Step by step: reaching a chosen volume per atom in NbW2MoSi8 (Cmmm) by changing the biaxial strain in the (100) plane

Our question is simple to state: what biaxial strain in the (100) plane brings the volume per atom of NbW2MoSi8 (Cmmm) to 13.04 Å³, to within 0.07 Å³? Calculations with r2SCAN in VASP 6.6.1 will tell us. Runs are available at -3, -1.5, 0, +1.5 and +3 % and at no other settings.

Our starting point is 0 %, which gives 13.68 Å³. Our current value is too high. Because stretching a crystal usually gives it more volume, the next run uses -3 %, and the result is 13.01 Å³. This result is close enough to the target, so the search stops after two runs. Interpolated between the runs, the setting for exactly 13.04 Å³ is about -2.87 %.